This search looked among 10 films that contain nitrogen for one with a band gap of 2.27 eV, within 0.06 eV. Candidates were calculated one after another using PBEsol in VASP.

Before the search, the mean nearest-neighbour distance of each candidate was already known from earlier calculations:

```
candidate	crystal structure	film	mean nearest-neighbour distance (Å)
ZnSiN2(100)	Pna2_1	5.2 Å	1.7194
Sr4MgZnN4(100)	Cmmm	8.1 Å	2.1534
InAlN2(010)	Cm	6.6 Å	1.9048
GaN(10-10)	wurtzite	8.3 Å	1.8722
GaInSbN(11-20)	P3m1	7.7 Å	2.1328
GaInN2(010)	Cm	8.4 Å	1.9604
W2MoN3(11-20)	P-6m2	7.1 Å	2.1007
YScAlN3(11-20)	P3m1	8.0 Å	2.0606
Sc3InN4(11-20)	R-3m	8.0 Å	2.1420
Al3Ga5In2N10(110)	–	10 Å, In at the surface	2.0418
```

For films that contain nitrogen, earlier results indicated that the band gap is mostly smaller where the mean nearest-neighbour distance is larger. This was used to pick candidates. W2MoN3(11-20) was taken as the first candidate. Its band gap was 0.00 eV. To raise the value, a smaller mean nearest-neighbour distance was needed. ZnSiN2(100), with a mean nearest-neighbour distance of 1.7194 Å, came next and gave 2.29 eV. With this, the crystal matching 2.27 eV had been found, after two runs.